This section searches 11 films with (001) faces for one whose electron affinity is 1.614 eV, within 0.200 eV. Each candidate is calculated in turn with rSCAN in VASP 6.6.1. All structures used here had first been relaxed with PBEsol. The table below collects the band gap of the candidates, as found in earlier calculations.

```
candidate	crystal structure	film	band gap (eV)
RbAg2Br3(001)	–	10 Å, Ag at the surface	1.9
RbK2Br3(001)	–	10 Å, K at the surface	4.9
SnTe(001)	rock salt	15.7 Å	0.3
SrCa2O3(001)	–	14 Å, Sr at the surface	2.3
Sc2SnSe2O3(001)	–	10 Å, Se at the surface	0.2
SiGe(001)	Pmma	22.2 Å, H-capped	0.9
AgCl(001)	rock salt	10.9 Å	1.6
TiSiO4(001)	P2_1	4.8 Å	1.2
SnF2(001)	P4_12_12	12.4 Å	3.8
GeO2(001)	rutile	7.2 Å	1.1
CaO(001)	–	14 Å, Ca at the surface	3.4
```

Since earlier results for films with (001) faces show that those with a larger band gap mostly have a smaller electron affinity, the band gap of each candidate offered a guide to where its electron affinity would lie.

TiSiO4(001) is calculated first. Its electron affinity is 5.350 eV.

This is above the target, and SnF2(001) is chosen next for its larger band gap of 3.8 eV. It yields 2.218 eV.

The result lies above the target. The next candidate therefore has a larger band gap: RbK2Br3(001), at 4.9 eV, which gives 1.482 eV.

The crystal therefore meets the condition, and no further candidates need to be checked.